Which of 12 crystals that contain nitrogen has a density of 5.386 g/cm³, within 0.100 g/cm³? The density is calculated with LDA in CP2K, one candidate at a time. The mean atomic mass is known for every candidate. It is given below:

```
candidate          mean atomic mass (u)
Si2GeSn2CN8 (Pm)                     35
Al3InN4 (P-43m)                      31
ScAlIn2N4 (Cm)                       45
Sc2AlIn2N5 (Imm2)                    42
Y2Sc5N7 (R-3m)                       36
InB7N8 (Imm2)                        19
Al3Ga2BN6 (P3m1)                     26
Mg4SbNCl2 (I-4m2)                    38
In2AsN (R3m)                         80
Sc2Al2InN5 (C2/m)                    33
SiGe5N8 (I-4)                        36
SiGeN2O (Cm)                         29
```

We rely on a trend seen in crystals that contain nitrogen. There, the density is mostly higher when the mean atomic mass is higher. The trend applies only to crystals that contain nitrogen. The first candidate is Mg4SbNCl2. Its density comes out at 3.291 g/cm³. Too low. Next comes In2AsN, whose mean atomic mass is higher at 80 u. Its result is 6.335 g/cm³. Since the result is too high, the next choice is ScAlIn2N4, with a lower mean atomic mass of 45 u. The calculation gives 5.474 g/cm³. The search ends with ScAlIn2N4, at 5.474 g/cm³, after three runs.